The task is to find the pressure that brings the mean nearest-neighbour distance of PbBi2Te4 (I-4m2) to 3.082 Å, within 0.005 Å. Calculations with r2SCAN in the unnamed plane-wave code answer it. We restrict the search to 0, 1.5, 3 and 6 GPa, since the setup allows runs at these settings only.

We start at 1.5 GPa and get 3.111 Å.

The current value is too high, and pressure usually brings the atoms closer together. The next run therefore uses 6 GPa and returns 3.031 Å.

A linear estimate from the last two runs puts the target near 3.1 GPa. We run the nearest available setting, 3 GPa, and get 3.082 Å.

This falls within the tolerance, which completes the search in three runs.